Here the goal is an ionisation energy of 6.362 eV for ZnSiS3 (Cc), within 0.020 eV, and the setting to vary is thickness of a film with (010) faces. All runs use PBE in VASP. The crystal structures had been relaxed with PBEsol before these calculations. Settings other than 5.6, 11.1, 16.7 and 22.2 Å could not be run, so only those values are covered.

I began at 11.1 Å and got 6.013 eV.
That is too low, and one run doesn't show which way to go, so the second run is at 22.2 Å. It gives 5.982 eV.
Moving that way didn't help, so the run goes to 5.6 Å instead. It gives 6.355 eV.
With that, the target is met within tolerance and no further runs are needed.